### Locating the share of Al replaced by Ga at which Al4PN3 (Pm) attains a given formation energy

This section reports on a search for the share of Al replaced by Ga at which Al4PN3 (Pm) attains a formation energy of -0.87 eV/atom, with a tolerance of 0.03 eV/atom. All runs use PBEsol in VASP. It should be noted that results can be obtained only at 0, 25, 50, 75 and 100 %.

The initial run was made at 75 % and produced -0.52 eV/atom. The value exceeds the target, but from one run it cannot be told which way to go. A second calculation at 100 % was carried out for this reason and yielded -0.38 eV/atom. The last step went in the wrong direction, so the next run was made on the other side, at 50 %. It gave -0.71 eV/atom. On a straight-line estimate through the last two results, the target lies at about 26 %. The next run was therefore made at 25 %, the nearest possible setting, and gave -0.88 eV/atom. This value agrees with the target of -0.87 eV/atom within the tolerance, and the search ends here.